## Selecting one of the crystals of three elements by its maximum zone-centre phonon frequency without LO shift

To find a maximum zone-centre phonon frequency without LO shift of 616.8 cm⁻¹, within 20.0 cm⁻¹, among 13 crystals of three elements, I ran PBE calculations in Quantum ESPRESSO 7.5 for one candidate after another. Below, the candidates are listed with their mean atomic mass, known in advance.

| candidate | mean atomic mass (u) |
|---|---|
| Li2AlRu (F-43m) | 35.48 |
| SiPb3O (Pm-3m) | 133.14 |
| Y2Zr2O7 (Fd-3m) | 42.93 |
| Zr2Si3C5 (R3m) | 32.68 |
| Nb2AsP (Cm) | 72.93 |
| In3SbP2 (P3m1) | 88.03 |
| LiInO2 (P-6m2) | 38.44 |
| MoSiC2 (R3m) | 37.01 |
| HfSiO4 (P-4m2) | 45.10 |
| RbBF4 (P4/mbm) | 28.71 |
| HgRu3C (Pm-3m) | 103.16 |
| YAgO2 (P6_3/mmc) | 57.19 |
| SiPbC2 (P-4m2) | 64.83 |

The choice of the next candidate is guided by earlier results for crystals of three elements, in which a higher mean atomic mass mostly coincided with a lower maximum zone-centre phonon frequency without LO shift. For the first candidate, HgRu3C, the maximum zone-centre phonon frequency without LO shift comes out as 437.2 cm⁻¹. That is too low, so the next candidate should have a lower mean atomic mass: In3SbP2, at 88.03 u. It gave 296.1 cm⁻¹. This result for In3SbP2 runs against the expected trend, so the mean atomic mass cannot be relied on entirely. Since the result is below the target, I chose a crystal with a lower mean atomic mass, namely YAgO2 (57.19 u), which gave 621.9 cm⁻¹. This crystal is therefore the one that was sought.